### Looking through crystals that contain niobium for a set mean nearest-neighbour distance

The task is to find, among 11 crystals that contain niobium, one with a mean nearest-neighbour distance of 1.981 Å, give or take 0.030 Å. Each candidate is calculated in turn with PBEsol in VASP. Before any calculation, the mean atomic mass of every candidate is at hand:

```
candidate     structure  mean atomic mass (u)
HfNb2Mo3N6        P-62m                 61.35
ScTaNbAlO8           Cm                 39.48
HfNbMo2O8            P2                 49.27
Zr2TiNbSi8         Amm2                 45.66
TiTaNbC3          P-3m1                 59.63
NbO2               C2/m                 41.63
Nb7Mo              Pm-3                 93.29
TiNbCr2C2          P4mm                 44.80
Zr2TiNbN4          Pmmm                 47.41
NbCu2       cubic Laves                 73.33
Nb2W               Fmmm                123.22
```

The choice of candidates draws on a trend seen in crystals that contain niobium. There, a higher mean atomic mass mostly goes with a larger mean nearest-neighbour distance. Starting with Zr2TiNbN4, we get 2.199 Å. That is too high, so the next candidate should have a lower mean atomic mass. The choice is ScTaNbAlO8, whose mean atomic mass is 39.48 u. It gives 1.902 Å. Following a straight line through the last two points leads to a mean atomic mass of about 41.59 u. Among the remaining crystals, NbO2 is closest, at 41.63 u. It yields 1.926 Å. That is too low, so the next candidate should have a higher mean atomic mass. The choice is Zr2TiNbSi8, whose mean atomic mass is 45.66 u. It gives 2.528 Å. This is above the target. A candidate with a lower mean atomic mass should help, and TiNbCr2C2 has one, at 44.80 u. Its result is 1.996 Å. With 1.996 Å, TiNbCr2C2 is the crystal we were looking for. It took five runs to find it.